**Finding a crystal with a given maximum zone-centre phonon frequency without LO shift among crystals of space group P4/mmm**

Among 11 crystals of space group P4/mmm, which one has a maximum zone-centre phonon frequency without LO shift close to 222.9 cm⁻¹? We accept anything within 20.0 cm⁻¹. Each run is a PBEsol calculation in VASP. First, the known values. Earlier calculations give each candidate's mean nearest-neighbour distance, as listed here.

```
candidate   mean nearest-neighbour distance (Å)
HfTaO4                                   2.1502
MnCo3                                    2.4180
PbSbNO2                                  2.1943
Pb2TeS                                   3.0979
RbCu4S3                                  2.4352
LiTl2BiCl6                               2.7230
CdCoO2                                   2.2262
Cs2GeSnCl6                               2.8628
PtRu                                     2.7001
SrCaAsBr                                 3.0333
CaSn2PbO6                                2.1838
```

Earlier results for crystals of space group P4/mmm show a trend. Those with a larger mean nearest-neighbour distance mostly have a lower maximum zone-centre phonon frequency without LO shift. We use this to guide the choice.

The search begins with LiTl2BiCl6. Its maximum zone-centre phonon frequency without LO shift is 258.2 cm⁻¹.

Above target. We go to SrCaAsBr, with its larger mean nearest-neighbour distance of 3.0333 Å, and get 173.7 cm⁻¹.

The last two results define a straight line. That line reaches the target near a mean nearest-neighbour distance of 2.8526 Å. So we take Cs2GeSnCl6, at 2.8628 Å, and get 234.8 cm⁻¹.

This is close enough to 222.9 cm⁻¹. So this crystal is the one we wanted.